Which of the crystals that contain zinc has the wanted formation energy

We look for a crystal with a formation energy of −0.38 eV/atom, allowing 0.02 eV/atom, among 9 crystals that contain zinc. One candidate at a time is calculated with PBE+U in VASP 6.6.1.

The mean atomic mass of each candidate is already known and is listed in the table below.

```
candidate   structure  mean atomic mass (u)
Gd2Zn6Si3       P-62m                    72
V8ZnCo3O16         C2                    32
ZnAl2Fe2O7       C2/c                    29
Na2VZnF7         Imma                    27
ZnCoNiF6       P4_2nm                    33
MgMn3Zn4O8         Cm                    36
Li3VZn4O8        C2/m                    29
VZn2BiO6          P-1                    49
Mn4ZnCoO8       F-43m                    34
```

Within crystals that contain zinc, the formation energy has mostly been higher where the mean atomic mass is higher, according to earlier results. This rule, limited to crystals that contain zinc, steers the choice of candidates.

1. The search starts with VZn2BiO6, which gives −1.99 eV/atom.
2. The value is too low. A higher mean atomic mass should help, so Gd2Zn6Si3 (72 u) is next. Its result is −0.37 eV/atom.

This is close enough to −0.38 eV/atom, so this crystal is the answer to the search.